# The biaxial strain in the (001) plane at which CoPtIrRuSi8 (Pmm2) attains a chosen density

Using Quantum ESPRESSO with PBEsol, we looked for the biaxial strain in the (001) plane at which CoPtIrRuSi8 (Pmm2) attains a density of 7.307 g/cm³, accepting results within 0.009 g/cm³. Runs are available at -2.4, -1.2, 0, +1.2 and +2.4 % and at no other settings.

The first run, at 0 %, gives 7.372 g/cm³.
The value so far is too high. Since stretching a crystal usually lowers its density, the next run moved to +2.4 %, which gave 7.231 g/cm³.
A straight line through the last two runs reaches the target at about +1.1 %. The nearest available setting is +1.2 %, which gives 7.307 g/cm³.
This meets the target of 7.307 g/cm³ within the tolerance, which concludes the search.